### Reaching a chosen volume per atom in PbS (rock salt) by adjusting biaxial strain in the (001) plane

Our aim is to tune the biaxial strain in the (001) plane until the volume per atom of PbS (rock salt) equals 27.73 Å³ within 0.09 Å³, with every step computed using r2SCAN in GPAW 26.7.0. The settings available for the runs are limited to 0, +1.2, +2.4 and +3.6 %.

At 0 %, the initial run gives a value of 26.56 Å³.

The result up to this point is too low. It is known that stretching a crystal usually gives it more volume, so the setting has to be shifted accordingly, and with +1.2 % the calculation gives 27.12 Å³.

A straight line through the last two runs reaches the target at about +2.5 %. The nearest available setting is +2.4 %, and there the result is 27.69 Å³.

That is within the tolerance around the target of 27.73 Å³, which brings the search to an end.